This entry determines the share of Ti replaced by V at which TiB2 (P6/mmm) attains a density of states near the Fermi level of 0.39 states/eV per atom, within a tolerance of 0.01 states/eV per atom. The calculations use WC and were run in FLEUR. The crystal structures had previously been relaxed with PBEsol, and these calculations were made on the relaxed structures. The available settings are restricted to 0, 33.3, 66.7 and 100 %, and no intermediate values can be computed.

The first run, at 33.3 %, gives 0.27 states/eV per atom.
Being too low, this value calls for a second run, since the direction of change cannot be inferred from one result. At 0 % the value is 0.14 states/eV per atom.
On a linear estimate from the preceding two runs, the target should be met near 64 %. The next run is at 66.7 %, the nearest setting available, and gives 0.34 states/eV per atom.
The previous step was in the correct direction but insufficient. Continuing to 100 % gives 0.39 states/eV per atom.
The result is thus close enough to the target, and the search is complete after four runs.

The following table gives all runs in the order in which they were made.

```
share replaced (%)	DOS within 0.4 eV of the Fermi level (states/eV per atom)
33.3	0.27
0	0.14
66.7	0.34
100	0.39
```